### Finding the pressure that gives CuAgCl2 (R3m) a chosen maximum zone-centre phonon frequency without LO shift

The goal here is to find the pressure at which CuAgCl2 (R3m) has a maximum zone-centre phonon frequency without LO shift of 271.2 cm⁻¹, within 3.0 cm⁻¹. We answer this with GFN1-xTB, using tblite. You may choose only among 0, 1.5, 3 and 6 GPa, since no other settings can be run.

We start at 0 GPa. This gives 260.0 cm⁻¹. The first run used a setting at one end of the range, and its value came out too low. Only settings on one side remain, so the next run uses 3 GPa. It gives 283.8 cm⁻¹. Following a straight line through the last two points, the target should lie near 1.4 GPa. So the next run is at 1.5 GPa, the closest setting, and gives 271.8 cm⁻¹. This is within the tolerance, so the search ends after three runs.